We search 13 indium vacancies for a defect formation energy of 7.63 eV, within 0.30 eV. One candidate is calculated at a time, with SevenNet-0 in SevenNet. The following table gives the known outward shift of the neighbours of the candidates. All values are from earlier calculations.

<table>
<tr><th>candidate</th><th>crystal structure</th><th>defect</th><th>mean outward shift of neighbours (Å)</th></tr>
<tr><td>In4SbP3</td><td>P-43m</td><td>In vacancy, cell of 31 atoms</td><td>-0.597</td></tr>
<tr><td>GaInP2</td><td>P-4m2</td><td>In vacancy, cell of 31 atoms</td><td>-0.367</td></tr>
<tr><td>Al3InN4</td><td>Pm-3m</td><td>In vacancy, cell of 31 atoms</td><td>-0.041</td></tr>
<tr><td>In4SbAs2P</td><td>P3m1</td><td>In vacancy (next to 3 As and 1 Sb), cell of 31 atoms</td><td>-0.245</td></tr>
<tr><td>AlInO3</td><td>R32</td><td>In vacancy, cell of 39 atoms</td><td>0.131</td></tr>
<tr><td>AlGa2InO6</td><td>R3</td><td>In vacancy, cell of 39 atoms</td><td>0.115</td></tr>
<tr><td>Ca2In8Ag</td><td>P4/mmm</td><td>In vacancy (site 2 of 3), cell of 32 atoms</td><td>-0.023</td></tr>
<tr><td>In2O3</td><td>Ia-3</td><td>In vacancy (site 1 of 2), cell of 39 atoms</td><td>0.237</td></tr>
<tr><td>AlGaIn2O6</td><td>P-6m2</td><td>In vacancy, cell of 29 atoms</td><td>0.250</td></tr>
<tr><td>Sc3GaIn3N7</td><td>R3m</td><td>In vacancy (site 1 of 3), cell of 41 atoms</td><td>0.166</td></tr>
<tr><td>In2Ni9Sb</td><td>P4/mmm</td><td>In vacancy, cell of 47 atoms</td><td>-0.130</td></tr>
<tr><td>InBO3</td><td>R-3c</td><td>In vacancy, cell of 39 atoms</td><td>0.130</td></tr>
<tr><td>In2SbAs</td><td>P3m1</td><td>In vacancy (next to 1 As and 3 Sb), cell of 35 atoms</td><td>-0.374</td></tr>
</table>

Earlier results for indium vacancies show that those with a larger outward shift of the neighbours mostly have a higher defect formation energy. This guides the choice.

We start with the In vacancy in AlInO3. It gives 6.58 eV. Too low. We pick a candidate with a larger outward shift of the neighbours, the In vacancy in In2O3 (0.237 Å). The result is 7.75 eV. This is the one that was looked for. The search stops after two runs.